Among 15 crystals of space group Fm-3m, the one with a density of 7.32 g/cm³, within 0.40 g/cm³, was sought by calculating one candidate after another with PBEsol in VASP.

The candidates are listed below together with their mean atomic mass, known in advance.

| candidate | mean atomic mass (u) |
|---|---|
| TaNbIr6 | 178.4 |
| Ba2NaReO6 | 58.0 |
| FeCo8Se8 | 68.2 |
| Sr2FeTeO6 | 45.5 |
| CuWPb2O6 | 75.8 |
| LaGdB12 | 30.4 |
| La2AlBiO6 | 61.0 |
| Cs2HgBiF6 | 78.9 |
| ZrHf6InN8 | 86.8 |
| HfRuSn2O6 | 61.3 |
| EuAu3 | 185.7 |
| SrFe2SnO6 | 41.4 |
| CoPb2TeO6 | 69.7 |
| Rb2SnBr6 | 85.5 |
| TaSnPb2O6 | 81.0 |

The choice of candidates was guided by a trend seen earlier for crystals of space group Fm-3m: where the mean atomic mass is higher, the density is mostly higher as well.

For Sr2FeTeO6, the first candidate, the calculated density is 5.90 g/cm³. As the result falls short of the target, La2AlBiO6, with a higher mean atomic mass of 61.0 u, is calculated next and gives 7.46 g/cm³. The value is close enough to 7.32 g/cm³ to identify this crystal as the one sought, after two runs.